# The minimum direct gap of ZrSiC2 (P3m1) as a function of strain along [11-20] under uniaxial stress

The aim is to find the strain along [11-20] under uniaxial stress that brings the minimum direct gap of ZrSiC2 (P3m1) to 0.95 eV, to within 0.01 eV. Calculations use PBEsol in Quantum ESPRESSO 7.5. We can run at -1.2, 0, +1.2 and +2.4 % only.

We start at 0 % and obtain 0.84 eV. This lies below the target. A second run at -1.2 % sets the direction and gives 0.72 eV.

A straight line through the last two runs reaches the target at about +1.1 %. The nearest available setting is +1.2 %, which gives 0.95 eV. That is close enough to the target of 0.95 eV, and the search stops here.